Using FLEUR with WC, band gap is calculated candidate by candidate to find which of 8 crystals that contain antimony reaches 3.07 eV within 0.08 eV. Geometry relaxation had been carried out with r2SCAN before these calculations. Below, the candidates are listed with their known mean atomic mass.

\begin{tabular}{lr}
\hline
candidate & mean atomic mass (u) \\
\hline
ScNiSb (half-Heusler) & 75.1 \\
In4BiSbP2 (Pmm2) & 106.5 \\
SnPbBiSbCl2O4 (Amm2) & 79.2 \\
InSb (wurtzite) & 118.3 \\
InSbTe2 (R-3m) & 122.9 \\
LiSbO3 (R-3) & 35.3 \\
IrSbS (P2\_13) & 115.3 \\
Ni6Sn2BiSb (Pmm2) & 92.0 \\
\hline
\end{tabular}

Among crystals that contain antimony, a higher mean atomic mass has mostly gone with a smaller band gap in earlier results. The choice of candidates follows this trend.

1. Starting with InSbTe2 yields 0.00 eV.
2. A lower mean atomic mass is needed, and LiSbO3 (35.3 u) is calculated next, returning 3.11 eV.

With this, the crystal sought is found after two runs.